**On the maximum zone-centre phonon frequency without LO shift of crystals with the Heusler structure and the search for a target value**

Among 12 crystals with the Heusler structure, we seek one with a maximum zone-centre phonon frequency without LO shift of 178.8 cm⁻¹ within 10.0 cm⁻¹. The maximum zone-centre phonon frequency without LO shift is calculated for one candidate at a time with PET-OMAD-S in UPET. Earlier calculations provide the volume per atom for every candidate, as summarised in the following table.

```
candidate  volume per atom (Å³)
LiAl2Cu                  13.363
Al2CuRh                  13.021
TaCuRu2                  13.942
Ta2HgMo                  17.389
HfAlPd2                  16.024
LiAl2Pt                  13.752
YPt2Sn                   19.017
ScAlPd2                  15.661
AlRu2Mo                  13.867
Sc2PdPt                  17.302
LiPd2As                  13.812
Al2NiMo                  13.315
```

Earlier results for crystals with the Heusler structure show that those with a larger volume per atom mostly have a lower maximum zone-centre phonon frequency without LO shift. This tendency guides the choice of candidates.

We begin with TaCuRu2, for which the maximum zone-centre phonon frequency without LO shift comes out as 199.4 cm⁻¹.

With the result too high, ScAlPd2 is selected for its larger volume per atom (15.661 Å³). Its calculated value is 267.8 cm⁻¹.

For ScAlPd2, the value departed from the target against expectation, so the volume per atom alone does not determine the outcome. The search proceeds nonetheless. With the result too high, Ta2HgMo is selected for its larger volume per atom (17.389 Å³). Its calculated value is 178.4 cm⁻¹.

With this result, the desired crystal has been found after three runs in total.